# Going through crystals that contain lead for one with the wanted band gap

Looking for a band gap of 1.300 eV within 0.050 eV among 9 crystals that contain lead, calculating one candidate at a time with LAK in VASP. Before these calculations, all structures had been relaxed with PBE.

For guidance, the mean atomic mass of each candidate, already known:

| candidate | mean atomic mass (u) |
|---|---|
| GePb2C (P-4m2) | 124.8 |
| VSnPbC (Pmm2) | 97.2 |
| MgPb4Se4S (I4mm) | 120.1 |
| SnPbBiAs (R3m) | 152.5 |
| MgPb2SeS2 (P3m1) | 97.0 |
| PbTiO3 (P4mm) | 60.6 |
| TaFePb2O6 (P4/mmm) | 74.7 |
| Sr2SnPbO6 (C2/m) | 59.7 |
| InPb2BiO6 (Fm-3m) | 83.4 |

Earlier work on crystals that contain lead suggests a rule of thumb: where the mean atomic mass is higher, the band gap is mostly smaller. We follow it here. Run 1 is MgPb2SeS2, and the band gap comes out as 1.204 eV. That falls short. Trying a lower mean atomic mass with InPb2BiO6 (83.4 u) gives 0.278 eV. Not what the rule of thumb predicted: InPb2BiO6 is further off. Mean atomic mass isn't everything here. On to the next. To bring the value up, a crystal with a lower mean atomic mass is chosen: Sr2SnPbO6, at 59.7 u. It gives 1.329 eV. This is the crystal we were looking for, found after three runs.